Picking one of the crystals with the fluorite structure by its elastic constant C11

Using MACE-MPA-0 in MACE 0.3.16, I went through 11 crystals with the fluorite structure one at a time to find one with an elastic constant C11 of 148.51 GPa, allowing 20.00 GPa. I started from the volume per atom values that earlier calculations had produced for the candidates:

```
candidate  volume per atom (Å³)
SrBr2                     34.33
AuSn2                     26.24
PbF2                      18.10
AlGa2                     20.28
SrI2                      43.48
SrCl2                     28.94
HfO2                      10.88
CdF2                      13.81
NiPt2                     16.03
SnO2                      11.03
ZrSe2                     23.83
```

Earlier results for crystals with the fluorite structure showed that those with a larger volume per atom mostly had a lower elastic constant C11, so I used that to guide the choice.

First I calculated AlGa2. Its elastic constant C11 was 44.26 GPa. Too low, so I moved to a smaller volume per atom and tried CdF2, whose volume per atom is 13.81 Å³. The result was 149.86 GPa. With this crystal inside the tolerance, the search was complete after two runs.